The search concerns which of 9 films with (11-20) faces has an electron affinity of 3.620 eV to within 0.020 eV. Candidates are evaluated one by one using r2SCAN+D3(BJ) in VASP. All calculations were carried out on structures previously relaxed with r2SCAN.

Below, the candidates are given with the band gap known from earlier calculations.

| candidate | crystal structure | film | band gap (eV) |
|---|---|---|---|
| Hg2TeS(11-20) | R3m | 8.8 Å | 1.00 |
| In2SbAs(11-20) | R3m | 4.5 Å | 1.56 |
| MgHgSe2(11-20) | R3m | 4.3 Å | 2.32 |
| GaInSbP(11-20) | P3m1 | 4.2 Å | 1.62 |
| CsSbF6(11-20) | R-3 | 7.6 Å | 6.38 |
| InAs(11-20) | wurtzite | 10.7 Å | 1.14 |
| Ga2InSbAs2(11-20) | P3m1 | 4.3 Å | 1.67 |
| InBSb2(11-20) | P3m1 | 8.1 Å | 0.38 |
| MgGeN2(11-20) | R3m | 8.0 Å | 1.05 |

The choice of candidates is guided by earlier results for films with (11-20) faces, in which those with a larger band gap mostly show a smaller electron affinity. Calculation of the first candidate, MgGeN2(11-20), gives 4.073 eV. As the result is too high, Ga2InSbAs2(11-20) is calculated next, its band gap of 1.67 eV being larger. It yields 3.665 eV. A larger band gap is sought next because the value is too high, and MgHgSe2(11-20), with a band gap of 2.32 eV, gives 3.810 eV. Against the rule of thumb, MgHgSe2(11-20) gives a value further from the target. The band gap is therefore not the only relevant factor, and further candidates are examined. As the result is too high, CsSbF6(11-20) is calculated next, its band gap of 6.38 eV being larger. It yields 3.639 eV. The target of 3.620 eV is thus met by this crystal, and no further candidates were examined.